Matching a desired formation energy across crystals of four elements

Among 11 crystals of four elements, we searched for one with a formation energy of -1.8102 eV/atom, within 0.0900 eV/atom, calculating one candidate at a time with MACE 0.3.16 at the MACE-MPA-0 level. For every candidate, the mean atomic mass was available beforehand and is given below.

```
candidate,structure,mean atomic mass (u)
Sr2ZrSnO6,Amm2,48
Li6BiSbO8,P2,31
Sn2Pb4Bi2O13,Imm2,81
ErFeNiSi2,I-4m2,68
Ta2NbSiC2,I4mm,84
NiPdIr2Ge4,Pm,105
NbAg2OsO6,R-3,59
Ti3Co3Si2Ge,P-62m,50
HfSiN2O,P2_1,50
Mn2FeCo2Ni7,Pm,58
Mg4SiSnO8,I-4,27
```

Earlier results for crystals of four elements show that those with a higher mean atomic mass mostly have a higher formation energy. This guides the choice among the candidates.

Calculated first, NiPdIr2Ge4 has a formation energy of -0.3453 eV/atom.

With the result above the target, we turned to ErFeNiSi2, whose mean atomic mass of 68 u is lower, and found -0.7711 eV/atom.

The value lies above the target, and the next candidate, Ti3Co3Si2Ge, has a lower mean atomic mass of 50 u. It yields -0.7251 eV/atom.

This result for Ti3Co3Si2Ge goes against the rule of thumb, moving away from the target, and so the mean atomic mass cannot be all that matters. As the result is too high, Mg4SiSnO8 was taken next because of its lower mean atomic mass, 27 u, and it gives -2.5811 eV/atom.

On a linear estimate, the target should be met at a mean atomic mass near 37 u. Li6BiSbO8, with a mean atomic mass of 31 u, is the nearest of the remaining crystals and gives -1.8386 eV/atom.

Since this lies within the tolerance, this crystal is the one that was looked for, and five runs were needed in all.